Screening crystals that contain palladium for a desired Debye temperature

The aim is to identify which of 11 crystals that contain palladium has a Debye temperature of 326 K, to within 7 K. The Debye temperature is calculated with PBEsol in VASP, one candidate at a time. Previous calculations have established the volume per atom of each candidate. The table below presents these values.

\begin{tabular}{lr}
\hline
candidate & volume per atom (Å³) \\
\hline
PdPt2Te6 (R-3) & 24.147 \\
Pd6SnPb (Fm-3m) & 16.080 \\
SrPd2O6 (P-31m) & 13.663 \\
Ag3Pd3Sn2 (Pmm2) & 16.716 \\
InAuPd2 (P-3m1) & 16.705 \\
CoNiPd (P3m1) & 11.996 \\
PdIr (Pmmm) & 14.253 \\
LaPd2Pb (P4/mmm) & 21.453 \\
Cr2Pd5Pt (I4/mmm) & 14.111 \\
Pd3Rh (Cu3Au type) & 14.261 \\
NiPd (P6/mmm) & 14.385 \\
\hline
\end{tabular}

The choice of candidates draws on earlier results for crystals that contain palladium, which indicate that a larger volume per atom mostly goes together with a lower Debye temperature. The calculation for PdPt2Te6, taken first, gives 222 K. This value is too low, so a crystal with a smaller volume per atom is considered next: LaPd2Pb, whose volume per atom is 21.453 Å³. It gives 165 K. Against the expected tendency, LaPd2Pb takes the value further from the target. Evidently, the volume per atom does not determine the outcome on its own. Since the result falls short of the target, the next candidate is chosen with a smaller volume per atom. This is NiPd, with a volume per atom of 14.385 Å³, and its calculation yields 326 K. With this result, the crystal sought has been found, the target of 326 K having been met after three runs.